The aim is to identify, among 12 crystals of three elements, a crystal with a volume per atom within 0.3 Å³ of 17.3 Å³. The volume per atom is obtained with PBE+D3(BJ) in GPAW for a single candidate at a time. Known in advance for all candidates is the mean atomic mass, as listed here:

```
candidate  structure  mean atomic mass (u)
ZrHf3S8        P-3m1                  73.6
SnSeS         Pmn2_1                  76.6
MgI2O6            P3                  41.6
CuPS2           Pnma                  39.7
Hf5Se7S3          Cm                 102.8
Ga2AsP        Pmn2_1                  61.3
Hf2Se3S         P3m1                 104.3
Sr3PbO         Pm-3m                  97.2
VSbS4           P3m1                  50.2
VSeS           P-3m1                  54.0
WMo3S8          Imm2                  60.7
AlBiS3          P3m1                  66.4
```

Within crystals of three elements, earlier calculations show that a larger volume per atom mostly accompanies a higher mean atomic mass. Candidates are chosen with this in mind.

Hf5Se7S3 is calculated first and gives 23.6 Å³. Being too high, this result points to a crystal with a lower mean atomic mass. The choice falls on AlBiS3 (66.4 u), which yields 23.6 Å³. A lower mean atomic mass is called for, as the last value was too high. For CuPS2, with a mean atomic mass of 39.7 u, the calculation gives 17.5 Å³. This crystal is the one sought, and the search concludes after three runs.